### Selecting from crystals that contain fluorine by minimum direct gap

Among 13 crystals that contain fluorine, the aim is a minimum direct gap of 5.555 eV within 0.200 eV. Candidates are calculated one after another with rSCAN in GPAW. Known values of volume per atom, from earlier calculations, are collected in the table below for all candidates.

| candidate | structure | volume per atom (Å³) |
|---|---|---|
| CsF | rock salt | 27.109 |
| ScAgF4 | R-3m | 12.950 |
| NaF | rock salt | 12.143 |
| Cs2ClF | P4/mbm | 32.025 |
| Cs2BrF | P4/mbm | 35.597 |
| RbZnF3 | cubic perovskite | 13.722 |
| Cs2IF | P4/mbm | 41.519 |
| PbF2 | fluorite | 17.034 |
| RbF | rock salt | 22.077 |
| TiSnF6 | Fm-3m | 19.162 |
| RbCaF3 | cubic perovskite | 17.493 |
| KMgF3 | cubic perovskite | 12.525 |
| LiScF4 | R-3m | 10.998 |

Earlier results for crystals that contain fluorine show that those with a larger volume per atom mostly have a smaller minimum direct gap. This guides the choice of candidates. The first candidate is KMgF3, with a minimum direct gap of 8.615 eV. The next candidate, CsF, has a larger volume per atom (27.109 Å³), as the last result was too high. It gives 6.188 eV. From a linear estimate through the last two results, the target lies near a volume per atom of 30.913 Å³. The closest remaining candidate is Cs2ClF, at 32.025 Å³, which gives 5.453 eV. This is the crystal that was looked for, and the search ends here.